Calculations with PBE in VASP 6.6.1 were made, one candidate at a time, to find which of 10 crystals of space group Fmm2 that contain fluorine reached a formation energy of −2.015 eV/atom, within 0.007 eV/atom. The mean atomic mass of each candidate was already known and is listed in the following table.

```
candidate,mean atomic mass (u)
KNaPdF4,35
Ba2Ir2N3F3,76
Ca2Ru2N3F3,38
Sr2Ru2N3F3,48
K2Au2I3F3,91
Ba2Rh2N3F3,58
Ru2Pb2N3F3,72
Ba2Ru2N3F3,58
Cd3BrCl3F2,62
Cd3Br3ClF2,72
```

For crystals of space group Fmm2 that contain fluorine, a higher mean atomic mass had mostly coincided with a higher formation energy in earlier results, so candidates were selected with this in mind. First, Ca2Ru2N3F3 was calculated, with a result of −1.267 eV/atom. Since the result was too high, the next candidate was chosen with a lower mean atomic mass. This was KNaPdF4 (35 u), which gave −2.017 eV/atom. It was thus the crystal the search had aimed at, and no further candidates were examined.